Here there are 15 crystals of four elements, and the goal is the one whose mean nearest-neighbour distance comes to 2.0182 Å, within 0.0300 Å. Each candidate is calculated separately with MACE-MPA-0, using MACE 0.3.16. Each candidate's mean atomic mass is already available, as listed here:

```json
[
  {"candidate": "K2TlBi3S6 (C2/m)", "mean atomic mass (u)": 91.82},
  {"candidate": "La2AlGaO6 (R-3)", "mean atomic mass (u)": 47.05},
  {"candidate": "AlCuSn2O6 (Pmm2)", "mean atomic mass (u)": 42.39},
  {"candidate": "Ca2ScTaO6 (P4/mmm)", "mean atomic mass (u)": 40.21},
  {"candidate": "FeNiPdIr (Pmmm)", "mean atomic mass (u)": 103.29},
  {"candidate": "Ti6AlGaC2 (P4/mmm)", "mean atomic mass (u)": 40.79},
  {"candidate": "Mg3Zn5SeS7 (P3m1)", "mean atomic mass (u)": 43.95},
  {"candidate": "Ti2SnPb3O9 (P4/mmm)", "mean atomic mass (u)": 65.34},
  {"candidate": "Zn2FeRu3Pb2 (I4mm)", "mean atomic mass (u)": 113.03},
  {"candidate": "Ag2GePbSe4 (Ama2)", "mean atomic mass (u)": 101.43},
  {"candidate": "YAl2Ga5O12 (R3)", "mean atomic mass (u)": 34.17},
  {"candidate": "SrLaGaO4 (I4mm)", "mean atomic mass (u)": 51.46},
  {"candidate": "Zn4CdSeS4 (R3m)", "mean atomic mass (u)": 58.11},
  {"candidate": "ZrHfGe2S8 (Immm)", "mean atomic mass (u)": 55.95},
  {"candidate": "SrCaSn2O6 (I-42m)", "mean atomic mass (u)": 46.11}
]
```

So, going by earlier results for crystals of four elements, a higher mean atomic mass mostly means a larger mean nearest-neighbour distance, and that is how the candidate is chosen.

1. The first candidate is FeNiPdIr, with a mean nearest-neighbour distance of 2.6293 Å.
2. We're above the target, so we pick La2AlGaO6, whose mean atomic mass of 47.05 u is lower. That gives 2.0354 Å.

That settles it: this crystal is the one we were looking for.